## Finding a crystal with the wanted maximum atomic spin moment among films with (110) faces that contain nickel

Using PBE in GPAW 26.7.0, we go through 8 films with (110) faces that contain nickel one by one, looking for a maximum atomic spin moment of 2.92 μB within 0.08 μB.

We already have the density of states near the Fermi level for all candidates from earlier calculations. Here they are:

```
candidate	crystal structure	film	DOS within 0.2 eV of the Fermi level (states/eV per atom)
NiCuRu(110)	I4mm	7.3 Å	1.3
Co2NiIr(110)	Pmmm	4.2 Å	1.5
FeNiPtMo(110)	P4mm	5.7 Å	1.0
Ni2AuIr(110)	Pmmm	8.7 Å	1.5
Fe3Co2Ni(110)	P4/mmm	4.1 Å	0.7
Fe4Ni3(110)	C2/m	3.9 Å	1.1
Al2Fe3Ni5(110)	–	9 Å, Al at the surface	0.8
MnNi2Sn(110)	Heusler	8.6 Å	0.7
```

For films with (110) faces that contain nickel, earlier calculations suggest that the density of states near the Fermi level and the maximum atomic spin moment tend to move in opposite directions: a higher density of states near the Fermi level mostly means a smaller maximum atomic spin moment. That guides which candidate to try.

First up is Co2NiIr(110), with a maximum atomic spin moment of 1.83 μB.

Too low a value calls for a lower density of states near the Fermi level. The candidate NiCuRu(110), with 1.3 states/eV per atom, is calculated next and gives 0.92 μB.

With NiCuRu(110), the result went the wrong way despite the rule of thumb. The density of states near the Fermi level is not the whole story, but we continue. We continue with Fe3Co2Ni(110), whose density of states near the Fermi level is lower at 0.7 states/eV per atom, because the last result is too low. This yields 2.90 μB.

The calculation for Fe3Co2Ni(110) gives 2.90 μB and meets the target. The search took three runs.